The question is which of 8 crystals of space group Cmmm has a Fermi velocity of 4.4 ×10⁵ m/s, within 0.1 ×10⁵ m/s. It is answered by calculating the Fermi velocity of the candidates one by one, with PBE+rVV10L in VASP. For the relaxation of the crystal structures, which was done before these calculations, PBE had been used.

For all candidates, the mean atomic mass is known in advance. It is given in the table below.

| candidate | mean atomic mass (u) |
|---|---|
| TaNb | 137 |
| TaW | 182 |
| TaMo | 138 |
| TiMo | 72 |
| TaRe | 184 |
| WMo | 140 |
| TiW | 116 |
| TaMn | 118 |

Among crystals of space group Cmmm, a higher mean atomic mass has mostly been found together with a higher Fermi velocity in earlier results. The search is guided by this rule.

First, WMo is calculated, and a value of 7.6 ×10⁵ m/s is found. This result is too high, so a crystal with a lower mean atomic mass is chosen next: TiMo, whose mean atomic mass is 72 u. It gives 4.4 ×10⁵ m/s. The crystal that was sought has thus been found.